In this exercise, the number of layers is varied until the ionisation energy of WS2 (P6_3/mmc) equals 5.5 eV within 0.1 eV. The values are calculated with PBE using PySCF. All structures entered the calculations in the form obtained from an earlier relaxation with PBE+D3(BJ). Calculations are available only at the following settings: 1, 2, 3 and 5 layers.

At 5 layers, the initial run gives 4.9 eV. The first run was placed at one end of the range of settings, and its result came out too low. Only settings on one side are left to try, so the search moves to 3 layers, which gives 5.0 eV.

The change was in the right sense but too small. The next run is therefore made further on, at 2 layers, and gives 5.1 eV. We have moved the right way but have not yet gone far enough. A run at 1 layer gives 5.6 eV. This agrees with the target within the tolerance, and the search concludes.

The table that follows records each of the preceding runs, listed in the order in which they were carried out.

```
layers,ionisation energy (eV)
5,4.9
3,5.0
2,5.1
1,5.6
```